The question here is which of 10 crystals of space group Cmmm that contain silicon has a density of 7.2 g/cm³, to within 0.1 g/cm³. We calculate the density for one candidate at a time with MACE-MPA-0 in MACE.

The mean atomic mass of all candidates is already available, as shown in the following table.

```json
[
  {"candidate": "Co3PdSi8", "mean atomic mass (u)": 42.3},
  {"candidate": "Si3CO8", "mean atomic mass (u)": 18.7},
  {"candidate": "Mn3Co2NiSi6", "mean atomic mass (u)": 42.5},
  {"candidate": "TiSi", "mean atomic mass (u)": 38.0},
  {"candidate": "ZrSi", "mean atomic mass (u)": 59.7},
  {"candidate": "CoIr2RuSi8", "mean atomic mass (u)": 64.1},
  {"candidate": "TiTaSi2", "mean atomic mass (u)": 71.2},
  {"candidate": "W3MoSi8", "mean atomic mass (u)": 72.7},
  {"candidate": "ZrSi3O8", "mean atomic mass (u)": 25.3},
  {"candidate": "VWSi4", "mean atomic mass (u)": 57.9}
]
```

For crystals of space group Cmmm that contain silicon, previous results suggest that the density is usually higher when the mean atomic mass is higher. This steers the search. Starting with Si3CO8, the result is 4.0 g/cm³. Too low, then, so we look for a higher mean atomic mass and pick VWSi4 (57.9 u). The result is 7.3 g/cm³. That matches the target of 7.2 g/cm³, and the search stops after two runs.